### Screening crystals of space group R-3m that contain carbon for a chosen value of lattice parameter a

I looked for a crystal among 10 crystals of space group R-3m that contain carbon whose lattice parameter a is 3.0577 Å, allowing 0.0300 Å either way, using vdW-DF-C09 in SIESTA on one candidate at a time. The candidates and their mean atomic masses, which are already known:

```
candidate	mean atomic mass (u)
SiC	20.0
Zr5Al2C3	54.6
Zr4WC5	60.9
C	12.0
Hf5Al2C3	98.2
Zr5C2N3	52.2
Hf5C2N3	95.8
CrPC	31.7
Ti5C2N3	30.5
Ti5Al2C3	32.9
```

In earlier results for crystals of space group R-3m that contain carbon, the mean atomic mass and the lattice parameter a mostly rise together, with a higher mean atomic mass usually meaning a larger lattice parameter a. This guides my choice. I start with Zr5C2N3, which gives 3.2637 Å. To bring the value down I go to a lower mean atomic mass: Ti5C2N3 at 30.5 u gives 3.0073 Å. Drawing a straight line through the two most recent results, the target corresponds to a mean atomic mass of roughly 34.8 u. Of the candidates left, Ti5Al2C3 (32.9 u) is nearest, and its result is 3.0558 Å. This crystal meets the target within the tolerance, and I stopped after three runs.